Which pressure brings the volume per atom of Ba3Zr2Te3S4 (I4mm) to 28.920 Å³, give or take 0.200 Å³? The calculations below, done with PBE in SIESTA, settle it. The available runs are at 0, 2, 4 and 6 GPa, and computing at any other setting was not possible.

I began at 2 GPa and got 31.037 Å³.

Given that pressure lowers the volume per atom and that the result is too high, 6 GPa is next. That run returned 28.942 Å³.

Close enough: the result is within tolerance, and two runs were needed in total.